**Screening crystals that contain nickel for a chosen density**

Out of 11 crystals that contain nickel, which has a density of 6.51 g/cm³, within 0.20 g/cm³? I computed candidates one after another with PBEsol in CP2K 2026.2.

Known mean atomic mass of each candidate:

```
candidate    structure  mean atomic mass (u)
MgNi3C           Pm-3m                    42
LuAlNiRe         F-43m                   112
ScNi2      cubic Laves                    54
Al5Ni2Ru3         P2/m                    56
NiPtIr2           P3m1                   160
NiPd3Si8         Pm-3m                    50
NiPdGe            Amm2                    79
AlNiRuW          F-43m                    93
Al3Ni4Sn         Im-3m                    54
MnNi2Si        Heusler                    50
In3CoNi2          Cmmm                    87
```

Going by past results for crystals that contain nickel, those with a higher mean atomic mass mostly show a higher density, and the candidate is chosen accordingly.

The first candidate is MnNi2Si, with a density of 7.42 g/cm³. Since the value is too high, the next candidate is MgNi3C, whose mean atomic mass is lower (42 u). Result: 6.49 g/cm³. So this one matches 6.51 g/cm³, and the search ends here.